I search for the pressure that brings the volume per atom of Zr2SiC (Pmmn) to 15.895 Å³ ± 0.020 Å³, calculating with PBE in GPAW. I can run calculations only at the following settings: 0, 1.5, 3 and 4.5 GPa.

The first run, at 0 GPa, gives 16.203 Å³. My current result is too high, and pressure lowers the volume per atom. I therefore chose 3 GPa and obtained 15.882 Å³. It matches the target of 15.895 Å³ within the tolerance. Search complete. I estimate by interpolation that exactly 15.895 Å³ corresponds to about 2.88 GPa.